## Tuning the lattice parameter a of SrTi2PbO6 (P4/mmm) through the pressure

The aim is to find the pressure at which the lattice parameter a of SrTi2PbO6 (P4/mmm) equals 3.904 Å to within 0.002 Å. I use PBEsol calculations carried out with Quantum ESPRESSO 7.5. Only the settings 0, 2, 4 and 6 GPa could be computed, so the answer has to be chosen from among them.

My first run, at 4 GPa, gives 3.879 Å. At this point my result was too low. It is known that pressure usually shortens the lattice parameters, so the next setting I chose was 2 GPa, and it yielded 3.892 Å. A linear estimate from the last two points gives about 0.2 GPa. I therefore run at 0 GPa, the nearest available setting, and get 3.905 Å. This is close enough to 3.904 Å to meet the tolerance, and I stopped there.